Among 16 crystals of space group Cm, we look for a density of states near the Fermi level of 0.19 states/eV per atom within 0.01 states/eV per atom, running PBEsol calculations in CP2K 2026.2 for one candidate at a time. All structures have already been relaxed with r2SCAN, and we use them as they are. The table below lists the mean atomic mass of each candidate, which is already known.

| candidate | mean atomic mass (u) |
|---|---|
| TaNbN | 96.0 |
| CdCu2SiSeO3 | 49.3 |
| VW2Si3 | 83.8 |
| NbWAs2P2 | 81.4 |
| W2MoSi5Ge | 75.2 |
| W2Si3Ge | 87.4 |
| Al3SbPN | 41.3 |
| TiTa3Nb2C3 | 90.3 |
| TaW2Si3 | 105.5 |
| PtW2Si3 | 107.8 |
| TiSi3C4 | 22.5 |
| WMoAs2P2 | 81.9 |
| Si3GeC4 | 25.6 |
| TaWMo3 | 130.5 |
| Ta2W3N5 | 98.3 |
| Ta2Nb2CN3 | 75.2 |

For crystals of space group Cm, earlier results show that the density of states near the Fermi level mostly rises with the mean atomic mass, with a higher mean atomic mass giving a higher density of states near the Fermi level. This steers the search.

First we calculate PtW2Si3 and obtain 0.46 states/eV per atom.

The result is too high, so we move to a crystal with a lower mean atomic mass: CdCu2SiSeO3, with 49.3 u. It gives 0.18 states/eV per atom.

With this result the crystal matches 0.19 states/eV per atom, and the search stops after two runs.